We have 11 crystals of space group P3m1 and want the one whose maximum zone-centre phonon frequency without LO shift is 1117.36 cm⁻¹, give or take 20.00 cm⁻¹. Each candidate is calculated separately with r2SCAN in the unnamed code. For each candidate the mean atomic mass is already available:

| candidate | mean atomic mass (u) |
|---|---|
| GaInSbP | 84.3 |
| Hg3Te2S | 148.2 |
| TaNbGe | 115.5 |
| Al3CuAg | 50.5 |
| ZnGeO2 | 42.5 |
| Zn3CdO4 | 46.6 |
| TaNbC | 95.3 |
| GeC | 42.3 |
| Cd3HgS4 | 83.3 |
| AlInBN3 | 32.4 |
| TaNbSi | 100.6 |

For crystals of space group P3m1, previous results suggest that the mean atomic mass and the maximum zone-centre phonon frequency without LO shift tend to move in opposite directions. So a candidate with a higher mean atomic mass is likely to have a lower maximum zone-centre phonon frequency without LO shift.

For ZnGeO2, the first one tried, the maximum zone-centre phonon frequency without LO shift is 572.84 cm⁻¹.

Too low. A lower mean atomic mass should help, so AlInBN3 is next, with a mean atomic mass of 32.4 u, and it gives 1111.88 cm⁻¹.

So this crystal is the one, found after two runs.